I search for the biaxial strain in the (010) plane at which the band gap of Al3In2P4N (Cm) comes to 0.942 eV, accepting a deviation of 0.030 eV. Each run is a PBEsol calculation in SIESTA 5.4.2. Runs are only possible at -2, -1, 0, +1 and +2 %.

I start at 0 %, which gives 0.640 eV.

This is too low, and one run does not tell me which way to go, so I try +1 %. It gives 0.479 eV.

The straight line through the last two runs crosses the target at about -1.9 %. I therefore calculate at -2 %, the nearest setting, which yields 0.933 eV.

I am now within the tolerance of the target and stop after three runs.